Share of Ti replaced by Hf and the transverse speed of sound of TiB2 (P6/mmm)

This section records a search for the share of Ti replaced by Hf at which the transverse speed of sound of TiB2 (P6/mmm) equals 4.716 km/s to within 0.100 km/s. All runs used PBEsol in VASP 6.6.1. My runs can be set up at 0, 33.3, 66.7 and 100 % and nowhere else.

At 33.3 %, the first run gives 6.079 km/s. This is above the target. To learn which way to go, I made a second run at 0 % and obtained 7.665 km/s. Drawing a straight line through the last two points puts the target at about 62 %. At 66.7 %, the closest available setting, the result is 5.243 km/s. Not yet far enough, though in the right direction. At 100 % the result is 4.750 km/s. That result lies close enough to the target of 4.716 km/s, and the search stops after four runs.

The following table repeats each run described above, in the sequence in which it was made.

| share replaced (%) | transverse speed of sound (km/s) |
|---|---|
| 33.3 | 6.079 |
| 0 | 7.665 |
| 66.7 | 5.243 |
| 100 | 4.750 |